Which of 15 crystals of space group P-4m2 that contain tin has an elastic constant C33 of 80 GPa, within 4 GPa? We calculate the elastic constant C33 one candidate at a time with MACE-MPA-0 in MACE.

We already have the mean nearest-neighbour distance of every candidate from earlier calculations. The table shows them.

| candidate | mean nearest-neighbour distance (Å) |
|---|---|
| In2Ni2SnSb | 2.6991 |
| Ge2SnPb | 2.6879 |
| LiTlSnAs2 | 2.8357 |
| Si3Sn | 2.4561 |
| LiTlSnSb2 | 3.0044 |
| ZrSnS4 | 2.5231 |
| ZrSnC2 | 2.1910 |
| LiTlSnP2 | 2.7156 |
| ZrHfSn2O8 | 2.0778 |
| GaAu2Sn2Sb | 2.8785 |
| SiGe2Sn | 2.4881 |
| GeSnPb2 | 2.8146 |
| NbGe2Sn | 2.5918 |
| GeSn2C | 2.3571 |
| TaSnC2 | 2.1294 |

Earlier results for crystals of space group P-4m2 that contain tin show that a larger mean nearest-neighbour distance mostly goes with a lower elastic constant C33. This guides the choice.

1. For Si3Sn, the first candidate, the elastic constant C33 is 107 GPa.
2. This is too high, so we pick a crystal with a larger mean nearest-neighbour distance: NbGe2Sn, at 2.5918 Å. It gives 59 GPa.
3. The linear estimate is a mean nearest-neighbour distance of about 2.5324 Å. The closest remaining candidate is ZrSnS4, at 2.5231 Å, which gives 53 GPa.
4. For ZrSnS4, the value moved away from the target. The mean nearest-neighbour distance does not explain everything, so we keep searching. Since the result is too low, the next candidate has a smaller mean nearest-neighbour distance: SiGe2Sn, at 2.4881 Å, giving 80 GPa.

That matches 80 GPa. The search ends after four runs.